The aim is to find, among 11 crystals of three elements, one with a heat capacity at 300 K of 23.0 J/(K·mol of atoms), to within 0.1 J/(K·mol of atoms). The heat capacity at 300 K is calculated with PET-OMAD-S in UPET, one candidate at a time. Known values of mean atomic mass for all candidates are as follows.

<table>
<tr><th>candidate</th><th>structure</th><th>mean atomic mass (u)</th></tr>
<tr><td>VRuN</td><td>P4/nmm</td><td>55.34</td></tr>
<tr><td>Cu4I3Cl</td><td>P-43m</td><td>83.79</td></tr>
<tr><td>Al2GaP3</td><td>I-4m2</td><td>36.10</td></tr>
<tr><td>Zn3CdO4</td><td>Cm</td><td>46.57</td></tr>
<tr><td>Al2AsP</td><td>I-42d</td><td>39.96</td></tr>
<tr><td>SrCa3O4</td><td>Pm-3m</td><td>33.98</td></tr>
<tr><td>YSc2N3</td><td>P-3m1</td><td>36.81</td></tr>
<tr><td>GaCuO2</td><td>R-3m</td><td>41.32</td></tr>
<tr><td>ZnCd2S3</td><td>Imm2</td><td>64.40</td></tr>
<tr><td>GaAlN2</td><td>P3m1</td><td>31.18</td></tr>
<tr><td>CdGeP2</td><td>I-42d</td><td>61.75</td></tr>
</table>

In crystals of three elements, as earlier results show, a higher heat capacity at 300 K mostly accompanies a higher mean atomic mass. The search uses this as a guide.

The first candidate is CdGeP2, with a heat capacity at 300 K of 22.4 J/(K·mol of atoms). Below target. Next is ZnCd2S3, whose mean atomic mass is higher, at 64.40 u. It returns 23.0 J/(K·mol of atoms). The search ends with this crystal, which meets the target after two runs.